This section seeks the share of K replaced by Cs that brings the volume per atom of KLaS2 (R-3m) to 31.58 Å³ within 0.20 Å³, using a series of PBEsol calculations in VASP 6.6.1. The set of settings at which calculations were possible is limited to 0, 33.3, 66.7 and 100 %.

The starting point is 66.7 %, for which the calculation returns 30.66 Å³.

As the value is too low and the direction of change is not yet known, a further calculation is performed at 100 %. It gives 31.52 Å³.

The result is therefore within the tolerance, and the search concludes.